Here's the question. At what strain along [100] under uniaxial stress does the density of Ta2Nb2AsP3 (C2) reach 8.98 g/cm³, within 0.01 g/cm³? We answer it with PET-OMat-S calculations in UPET. Runs are possible at -2, -1, 0, +1 and +2 %. That's the full list.

At 0 %, the result is 9.03 g/cm³. That's our starting point. So far the value is too high. We know that stretching a crystal usually lowers its density. So the next setting is +2 %. It gives 8.93 g/cm³. A linear estimate from the last two runs says about +1.0 %. Closest available is +1 %. It gives 8.98 g/cm³. Close enough to 8.98 g/cm³. We can stop.

This table collects the runs we just went through, in order.

| strain (%) | density (g/cm³) |
|---|---|
| 0 | 9.03 |
| 2 | 8.93 |
| 1 | 8.98 |